Among 12 crystals of three elements, one with a maximum instantaneous d-shell moment of 1.755 μB, within 0.100 μB, is sought. Calculations use PBEsol+DMFT in w2dynamics 1.1.5 on the bands of Quantum ESPRESSO 7.5, one candidate per run. All structures had been relaxed with HSE06 before these calculations. The calculations assume a paramagnet at 600 K.

The candidates and their maximum lasting d-shell moments, from earlier calculations:

| candidate | structure | max. lasting moment of a d shell (μB) |
|---|---|---|
| BiFeO3 | R3c | 4.7 |
| MnCdTe2 | P-4m2 | 4.8 |
| MnSnO3 | R-3 | 4.9 |
| NiPbO2 | Cmcm | 1.8 |
| LaNbS4 | C2/c | 0.0 |
| LiVO3 | R-3 | 0.0 |
| RhSbSe | P2_13 | 0.0 |
| ZrNiGe | half-Heusler | 0.0 |
| TiNiGe | half-Heusler | 0.0 |
| Y2NiO4 | I4/mmm | 1.8 |
| NbCoSi | half-Heusler | 0.1 |
| Lu2NiO4 | I4/mmm | 1.8 |

Among crystals of three elements, a larger maximum lasting d-shell moment has mostly gone with a larger maximum instantaneous d-shell moment in earlier results. The search uses this to choose candidates.

The search starts with MnCdTe2: maximum instantaneous d-shell moment is 4.848 μB. To bring the value down, LaNbS4 (maximum lasting d-shell moment 0.0 μB, so smaller) is tried: 1.630 μB. Linear estimate: maximum lasting d-shell moment near 0.2 μB. The nearest remaining candidate, NbCoSi at 0.1 μB, gives 1.714 μB. The result lies within the tolerance, so the search stops at this crystal.